Question: at which biaxial strain in the (001) plane does the maximum zone-centre phonon frequency without LO shift of AlSb (zinc blende) reach 307.79 cm⁻¹, within 1.00 cm⁻¹? The answer is obtained from PBE calculations in GPAW. Calculations are available only at -3.6, -2.4, -1.2 and 0 %.

The search begins at 0 % with a result of 305.03 cm⁻¹. Run 1 was placed at a boundary setting and returned a value below the target. All remaining candidates lie on one side of it. The next run, at -1.2 %, returned 310.65 cm⁻¹. No setting meets the tolerance. The neighbouring settings -1.2 % and 0 % bracket the target 307.79 cm⁻¹, but neither result is close enough. The closest is 0 %, with 305.03 cm⁻¹. Linear interpolation between the two results reaches the target at about -0.6 %.